The question is which of 12 crystals of space group I-4 has a formation energy of -1.2041 eV/atom, within 0.1000 eV/atom. I calculate the formation energy for one candidate at a time with MACE-MPA-0 in MACE 0.3.16.

The table below lists the mean nearest-neighbour distance of each candidate, taken from earlier calculations.

\begin{tabular}{lr}
\hline
candidate & mean nearest-neighbour distance (Å) \\
\hline
BaZrHfSnO6 & 2.2245 \\
MgZnPb2Sb4 & 2.7405 \\
ScTaGe2O8 & 1.8469 \\
SnO2 & 1.9681 \\
Ga2HgTe4 & 2.7020 \\
GeSnS4 & 2.2762 \\
WSnS4 & 2.3047 \\
LaTaSi2O8 & 1.7578 \\
AlAsO4 & 1.7183 \\
BAsO4 & 1.5220 \\
LiAgB2S4 & 2.0862 \\
Ga4InSb5 & 2.7035 \\
\hline
\end{tabular}

I guide the choice by a trend seen in earlier results for crystals of space group I-4: those with a larger mean nearest-neighbour distance mostly have a higher formation energy.

For the first candidate, AlAsO4, the result is -2.1577 eV/atom. Since the result falls short of the target, I choose LiAgB2S4, with a larger mean nearest-neighbour distance of 2.0862 Å. It yields -0.5250 eV/atom. Linear estimate from the last two results: the target at a mean nearest-neighbour distance near 1.9332 Å. The closest remaining candidate is SnO2, with 1.9681 Å, and it yields -1.4758 eV/atom. I stopped the search after three runs. The results and the search rule point to a mean nearest-neighbour distance between 1.9681 Å and 2.0862 Å for a crystal with a value near -1.2041 eV/atom, yet no candidate I have not yet computed lies in this interval. Of the crystals computed, SnO2 came closest, with -1.4758 eV/atom.